Out of 13 crystals that contain zinc, we look for one with a volume per atom of 24.40 Å³, within 0.90 Å³, and compute the volume per atom one candidate at a time with PET-OMAD-S in UPET.

We start with what we have, the mean atomic mass of every candidate:

| candidate | mean atomic mass (u) |
|---|---|
| ZnF2 (fluorite) | 34 |
| ZnCd2PbSe4 (P3m1) | 102 |
| CaZn2Sb2 (P-3m1) | 83 |
| K4ZnSbAs (R3m) | 60 |
| Zn2CuAu (Heusler) | 98 |
| ZnTe (zinc blende) | 96 |
| MgZn3O4 (Pm) | 36 |
| MgHf2ZnAl8N12 (Cm) | 35 |
| ZnCd3Te4 (P-4m2) | 114 |
| ZnHgTeSe (R3m) | 118 |
| MgZn2Se2S (I-4m2) | 58 |
| MgZnGe2O6 (R3) | 33 |
| ZnCd3Te2Se2 (Pm) | 102 |

We lean on a trend from earlier results. In crystals that contain zinc, the ones with a higher mean atomic mass mostly show a larger volume per atom, and that tells us where to look.

The first candidate is ZnCd3Te2Se2, which gives 29.55 Å³. Too high. We move to a lower mean atomic mass and take CaZn2Sb2, whose mean atomic mass is 83 u. It gives 24.68 Å³. This crystal fits 24.40 Å³, and the search ends here after two runs.